### Crystals that contain tin selected by their Debye temperature

One by one, 15 crystals that contain tin are calculated with PET-OMat-S in UPET 0.3.1, with the goal of finding a Debye temperature of 490.69 K within 10.00 K.

The known mean atomic mass of each candidate is shown below.

```
candidate      structure  mean atomic mass (u)
PtSnO2              R-3m                    86
SrSnSe2             R-3m                    91
SiGe2Sn            P-4m2                    73
Si5Sn2C            P-42m                    49
HfGe2Sn            P-4m2                   111
CuPd2Sn             P3m1                    99
MnSnO3               R3c                    44
Fe5SnB2           I4/mcm                    52
NbW2Si5Sn             Cm                    80
CuAu3Sn4            P2/m                   141
SiGeSn2             P3m1                    85
Si2GeSn5           I-42m                    90
NiPdSn2            P-3m1                   101
GeSnS2            P4/mmm                    64
Nb3Ir3Si2GeSn         Pm                   110
```

Earlier results give a useful pointer here: among crystals that contain tin, those with a higher mean atomic mass tend, in most cases, to have a lower Debye temperature.

We begin with HfGe2Sn, for which the calculation gives 112.76 K. Since the value is too low, we move to a crystal with a lower mean atomic mass, namely MnSnO3 at 44 u. Its result is 493.26 K. That crystal meets the target within the tolerance, so the search concludes here, having taken two runs.